Tuning of the lattice parameter a of CdHgTeS (R3m) by share of Cd replaced by Zn

Sought is the share of Cd replaced by Zn at which CdHgTeS (R3m) has a lattice parameter a of 4.29 Å, within 0.01 Å. Calculations with PBEsol in the unnamed code are used. The settings available for runs are limited to 0, 33.3, 66.7 and 100 %.

The first run, at 33.3 %, gives 4.33 Å. This is too high, and the direction is not yet known, so a second run is made at 66.7 %. It gives 4.28 Å.

The target is met at 66.7 % with 4.28 Å. In all, two runs were made. Interpolating between the runs, a value of exactly 4.29 Å is expected at about 60.0 %.